A search among crystals that contain oxygen for a given density: progress report

The question is which of 8 crystals that contain oxygen has a density of 8.4 g/cm³, within 0.2 g/cm³. We calculate the density with r2SCAN in VASP, one candidate at a time.

Below is the mean atomic mass of each candidate, which is available before any of the new calculations.

| candidate | structure | mean atomic mass (u) |
|---|---|---|
| TiSi3O8 | Immm | 21.7 |
| Ti2NbWO8 | C222 | 41.7 |
| LiAlC2O6 | R-3 | 15.4 |
| K2TiWO6 | P4/mmm | 40.6 |
| BiOF | P4/nmm | 81.3 |
| LiOsO3 | R-3c | 49.0 |
| CaMoO3 | I4/mcm | 36.8 |
| TaSeO | Cmmm | 92.0 |

Earlier results for crystals that contain oxygen show that those with a higher mean atomic mass mostly have a higher density. We use this to guide the choice of candidates.

A first run for TaSeO yields 9.2 g/cm³.

Too high. We therefore moved to a lower mean atomic mass and took LiOsO3, with 49.0 u. It yields 8.3 g/cm³.

The result lies close enough to 8.4 g/cm³, which makes this crystal the one we wanted. The search ended after two runs.